### Screening crystals that contain potassium for a target minimum direct gap

The question here is which of 13 crystals that contain potassium has a minimum direct gap of 1.5 eV, within 0.2 eV, where the minimum direct gap is calculated with PBEsol in GPAW one candidate at a time. For each candidate, the formation energy is known from earlier work, and the table below summarises it.

| candidate | structure | formation energy (eV/atom) |
|---|---|---|
| KLaZrHfO6 | F-43m | −3.19 |
| K2CuBiI6 | Fm-3m | −0.91 |
| KNa2ScF6 | Fm-3m | −3.08 |
| Rb2K3Cl5 | C2/m | −1.95 |
| KLiZnTe2 | I-4m2 | −0.82 |
| KInSe2 | I4/mcm | −0.89 |
| K3Ag3As2 | R-3m | −0.33 |
| KLaHfSnO6 | F-43m | −2.68 |
| KGaS2 | I-42d | −1.02 |
| KNaSe | P4/nmm | −1.05 |
| K4AgAuBiSb | Cm | −0.40 |
| K2PtH4 | I4/mmm | −0.42 |
| KLiZnS2 | I-4m2 | −1.15 |

Earlier results for crystals that contain potassium show that those with a higher formation energy mostly have a smaller minimum direct gap, and this guides which candidate to try next. The search begins with K3Ag3As2, at 1.0 eV. Below target. The next choice is KLiZnTe2, with a lower formation energy of −0.82 eV/atom. Its result is 1.6 eV. This is the crystal we were looking for, so the search ends here, after two runs.